Goal: a mean nearest-neighbour distance of 2.5803 Å ± 0.0007 Å for AlInSbAs (R3m), by varying the strain along [0001] under uniaxial stress. Calculations: PBE, GPAW. The search is restricted to the settings -1.5, -1, -0.5 and 0 %.

The first run, at 0 %, gives 2.5819 Å.

So far the value is too high, and stretching a crystal usually moves its atoms apart. This points to −0.5 %, giving 2.5785 Å. The search ends without a match. The results for −0.5 % and 0 % enclose 2.5803 Å, yet both miss the tolerance, 0 % being closer with 2.5819 Å. A straight line gives about −0.24 %.